Let me now determine at which biaxial strain in the (001) plane the volume per atom of MgAg2GeTe4 (I-4) equals 31.918 Å³ to within 0.020 Å³. I calculate it with PET-MAD-S 1.6, running UPET. My calculations are limited to the following settings: -2.4, -1.6, -0.8 and 0 %.

My first calculation is at -0.8 %. It gives 31.780 Å³. So far the result is too low, and I know that stretching a crystal usually gives it more volume. That points me to 0 %. It gives 31.921 Å³. This is close enough to the target of 31.918 Å³, and the search ends after two runs. An interpolation between the runs puts the exact value of 31.918 Å³ at about -0.017 %.